Among 12 crystals that contain tellurium, one is sought whose minimum direct gap lies within 0.08 eV of 0.87 eV. Candidates are calculated one after the other, using PBEsol in Quantum ESPRESSO. Before these calculations, each structure had been relaxed with PBE. The mean atomic mass of each candidate is already known and listed below.

```
candidate    structure  mean atomic mass (u)
MgTe            P6_3mc                 75.95
ZnPbTeSe          P3m1                119.79
K2SnTe3           Cmce                 96.62
Cd5Te3Se2           Cm                110.28
MgCdTeS            R3m                 74.09
BeTe          wurtzite                 68.31
CaZn2TeS2         Imm2                 60.43
ZnCd3Te3Se         R3m                108.05
Cd5Te4S            R3m                110.45
MoTeBr           F-43m                101.15
Cd7Te4Se2S          Cm                106.23
Sc2GeTe2Se2       Imm2                 82.24
```

The choice is guided by earlier results for crystals that contain tellurium. In these, a higher mean atomic mass mostly comes with a smaller minimum direct gap.

The search starts with MoTeBr. The result is 0.38 eV.

The result is below the target. The next candidate should have a lower mean atomic mass. K2SnTe3, at 96.62 u, gives 0.92 eV.

The crystal meets the target. No further candidates are needed.